Which of 10 crystals of three elements has a mean nearest-neighbour distance of 2.726 Å, to within 0.030 Å? We calculate the mean nearest-neighbour distance with HSE06 in the unnamed plane-wave code, one candidate at a time.

Before any calculation, we already know the mean atomic mass of each candidate, as listed below.

| candidate | structure | mean atomic mass (u) |
|---|---|---|
| Ga7InSb8 | F-43m | 98.6 |
| Sc2AlN3 | C2/c | 26.5 |
| Hf2TaN | Cmmm | 138.0 |
| ZnGeSb2 | I-42d | 95.4 |
| Ni5PdC2 | C2 | 53.0 |
| HfTaSi | P4/nmm | 129.2 |
| AlSiP3 | Pnma | 29.6 |
| Ba3MoO6 | C2/m | 60.4 |
| Ni6Cu2C | Fm-3m | 54.6 |
| TiMoSi | Fmmm | 57.3 |

Earlier results for crystals of three elements show that those with a higher mean atomic mass mostly have a larger mean nearest-neighbour distance. We use this to guide the choice.

The search opens with AlSiP3. Its mean nearest-neighbour distance is 2.253 Å. Since we are below the target, we choose a crystal with a higher mean atomic mass. ZnGeSb2, at 95.4 u, gives 2.648 Å. The last two results, joined by a straight line, reach the target at a mean atomic mass of roughly 108.4 u. Ga7InSb8, with 98.6 u, is the nearest candidate left, and its result is 2.670 Å. This is too low, so we turn to a crystal with a higher mean atomic mass: HfTaSi, whose mean atomic mass is 129.2 u. It gives 2.720 Å. This is the crystal we were looking for, and the search ends here after four runs.